# Tuning the lattice parameter a of ZrRu (CsCl type) by pressure

The question here is which pressure gives ZrRu (CsCl type) a lattice parameter a of 3.217 Å, within 0.002 Å, and we settled it with r2SCAN calculations in the unnamed plane-wave code. Calculations are available only at 0, 2, 4, 6 and 8 GPa, so the answer is limited to these settings.

We started at 0 GPa, which gives 3.260 Å. Given that pressure usually shortens the lattice parameters, a value that is too high points toward 2 GPa, and the run there gave 3.249 Å. From a straight line through the two latest points, the target should lie at about 7.8 GPa. The closest setting, 8 GPa, gives 3.218 Å. This lies within the tolerance around the target of 3.217 Å, so the search ends after three runs.